The task is to find, among 11 crystals of three elements, one whose band gap is 7.518 eV to within 0.200 eV. Each candidate is calculated in turn with PBE0 in the unnamed plane-wave code. The structures used here had already been relaxed with another method, PBEsol. Here are the candidates together with their known mean atomic mass.

| candidate | mean atomic mass (u) |
|---|---|
| ScAsO4 (I-4) | 30.6 |
| CsCd4P3 (R-3m) | 84.4 |
| Mg2SiO4 (P-3m1) | 20.1 |
| Al3GaO6 (R3) | 24.7 |
| Ca2VN3 (C2/c) | 28.9 |
| ScTlTe2 (I4/mcm) | 126.1 |
| Bi2SeO2 (I4/mmm) | 105.8 |
| InTlTe5 (C2) | 136.7 |
| ScInN2 (Cm) | 46.9 |
| CrBiO3 (R32) | 61.8 |
| Zn5TeSe4 (I-4m2) | 77.0 |

Earlier results for crystals of three elements show that those with a higher mean atomic mass mostly have a smaller band gap. We use this to guide the choice.

1. The first candidate is CsCd4P3, and its band gap comes out as 1.233 eV.
2. Too low. We therefore choose Mg2SiO4, with a lower mean atomic mass of 20.1 u, and obtain 7.337 eV.

That is within the tolerance, so this crystal is the one we wanted.